# Pressure needed for a chosen lattice parameter a in Mg (hcp)

This search uses revTPSS in VASP 6.6.1 to find out at which pressure the lattice parameter a of Mg (hcp) comes to 3.14 Å, within 0.01 Å. For this, the options are 0, 1.5, 3 and 6 GPa, with nothing outside that list.

First up is 0 GPa, giving 3.18 Å. The current value is too high. It is known that pressure usually shortens the lattice parameters, so 1.5 GPa is the sensible next setting. It gives 3.14 Å. At 1.5 GPa the result is 3.14 Å, which meets the target of 3.14 Å. That took two runs.